**Biaxial strain in the (001) plane and the density of MgTiO3 (C2/m)**

At which biaxial strain in the (001) plane does the density of MgTiO3 (C2/m) reach 3.646 g/cm³, within 0.009 g/cm³? Calculations with MACE-MPA-0+D3(BJ) in MACE 0.3.16 answer this. We can compute results at 0, +1.5, +3 and +4.5 %, and at no other setting.

First, a run at 0 %. It gives 3.770 g/cm³. The current result is too high. Because stretching a crystal usually lowers its density, the search turned to +1.5 %, which gave 3.705 g/cm³. A straight line through the last two runs reaches the target at about +2.9 %. The nearest available setting is +3 %. It gives 3.645 g/cm³. This is within the tolerance, and the search ends.

The following table gives every run, in the order of calculation.

| strain (%) | density (g/cm³) |
|---|---|
| 0 | 3.770 |
| 1.5 | 3.705 |
| 3 | 3.645 |